We look for a crystal among 9 crystals of space group Pmm2 with a band gap of 0.72 eV. A deviation of up to 0.10 eV is accepted. Each candidate is calculated separately with VASP 6.6.1 at the G0W0@PBE level. All calculations start from structures relaxed with PBE.

Known values of mean atomic mass for the candidates:

| candidate | mean atomic mass (u) |
|---|---|
| B4SbAs2P | 43.2 |
| BaPbAsI | 136.6 |
| YSc2InN4 | 43.7 |
| AlInSbP | 73.6 |
| AlGa3As2P2 | 56.0 |
| ScTaPb2O6 | 73.6 |
| Al3InSb2AsP | 68.1 |
| AlGaInN3 | 42.3 |
| Ca2TiSnO6 | 34.3 |

Among crystals of space group Pmm2, a higher mean atomic mass mostly goes with a smaller band gap. This comes from earlier results. It helps us pick the next candidate.

We start with AlGa3As2P2. The result is 1.82 eV. Since the value is too high, we look for a higher mean atomic mass. AlInSbP has 73.6 u. It gives 0.66 eV. The result is close enough to the target. So this crystal is the one we wanted.